**Which of the crystals that contain barium meets the transverse speed of sound target**

Goal: find which of 15 crystals that contain barium has a transverse speed of sound of 1.60 km/s, within 0.09 km/s. The transverse speed of sound is calculated for one candidate at a time with PBEsol in the unnamed code.

Earlier calculations give the mean nearest-neighbour distance of every candidate:

| candidate | structure | mean nearest-neighbour distance (Å) |
|---|---|---|
| Ba2ZrGeO6 | P4/mmm | 2.1338 |
| Ba6AlGaO10 | I-42m | 2.1918 |
| Ba2TaRuO6 | Fm-3m | 2.1653 |
| Ba8Bi4H2O | I4/mmm | 2.9324 |
| Ba2RuSnO6 | Fm-3m | 2.1794 |
| Ba2ZnAsN | P2_1/m | 2.3367 |
| Ba2TiPbO6 | Fm-3m | 2.1688 |
| Ba2TaInO6 | P4/mmm | 2.1736 |
| BaLi5 | P6/mmm | 3.1443 |
| Ba2Cu2O3 | C2/m | 1.9804 |
| Ba2SrO3 | Cmcm | 2.6042 |
| Ba2AlSbO6 | P4/mmm | 2.1259 |
| Ba3Ga2O6 | I4/mmm | 2.1472 |
| Ba2Cl3F | Pmc2_1 | 2.8963 |
| BaNaTa2O6 | P4/mmm | 2.1713 |

Among crystals that contain barium, a larger mean nearest-neighbour distance has mostly gone with a lower transverse speed of sound in earlier results, so that guides which candidate to try.

Starting with Ba2ZnAsN: 2.07 km/s. That is too high, so the next candidate should have a larger mean nearest-neighbour distance: Ba2SrO3, with 2.6042 Å, which gives 2.36 km/s. Contrary to the rule of thumb, Ba2SrO3 moved away from the target, so the mean nearest-neighbour distance is not all that matters. The search continues. Since the value is too high, Ba2Cl3F is tried next for its larger mean nearest-neighbour distance of 2.8963 Å. It gives 1.57 km/s. Close enough to 1.60 km/s, so this crystal is the one looked for.